The question was which of 9 crystals of two elements has a transverse speed of sound of 2.9 km/s, to within 0.1 km/s. I calculated the transverse speed of sound for one candidate at a time with PET-OMAD-S in UPET.

The mean atomic mass of each candidate, which was already available, is shown in the table that follows.

| candidate | structure | mean atomic mass (u) |
|---|---|---|
| CsH | rock salt | 67 |
| WS3 | ReO3 type | 70 |
| CuIr | WC type | 128 |
| Au3As | Cu3Au type | 166 |
| Al2Pd | antifluorite | 53 |
| SnAs | rock salt | 97 |
| SiGe | P3m1 | 50 |
| In4Au | Ccce | 131 |
| CdS | zinc blende | 72 |

Earlier results for crystals of two elements show that those with a higher mean atomic mass mostly have a lower transverse speed of sound, and I used that to guide the choice. The first candidate was In4Au, with a transverse speed of sound of 0.9 km/s. Being below the target, this pointed towards a lower mean atomic mass, so I took SiGe next, with a mean atomic mass of 50 u, and got 3.4 km/s. A linear estimate from the last two points suggests a mean atomic mass of roughly 66 u. The closest remaining candidate is CsH at 67 u, which gave 1.3 km/s. Going by a straight line through the last two results, the target should lie at a mean atomic mass near 54 u. I chose Al2Pd (53 u), the closest of those not yet tried, and got 2.9 km/s. This crystal fits the target, so no further candidates needed checking.